Candidates: 11 crystals of space group I4/mcm. Wanted: a bulk modulus of 154.28 GPa, tolerance 9.00 GPa. The bulk modulus is computed candidate by candidate with PET-OMat-S in UPET.

Earlier calculations give the mean nearest-neighbour distance for every candidate. These values are listed here.

| candidate | mean nearest-neighbour distance (Å) |
|---|---|
| InTlTe2 | 3.06 |
| CuIr2 | 2.41 |
| AlPd3 | 2.58 |
| Fe5SnB2 | 2.13 |
| In2Ni | 2.73 |
| TlSe | 2.93 |
| VMo4Si2Ge | 2.53 |
| NaGaS2 | 2.51 |
| Ta5SiB2 | 2.38 |
| Ta2Ni | 2.57 |
| Al2Pt | 2.64 |

For crystals of space group I4/mcm, earlier results link mean nearest-neighbour distance and bulk modulus. A larger mean nearest-neighbour distance mostly means a lower bulk modulus. The next candidate is chosen on that basis. The first candidate is Ta5SiB2. Its bulk modulus comes out as 244.42 GPa. The result is above the target. Al2Pt has a larger mean nearest-neighbour distance (2.64 Å) and is tried next. It gives 138.24 GPa. A straight line through the last two results puts the target at a mean nearest-neighbour distance of about 2.60 Å. AlPd3 comes nearest among those left, at 2.58 Å. It gives 156.33 GPa. The target was 154.28 GPa. This crystal meets it. No further candidates are needed.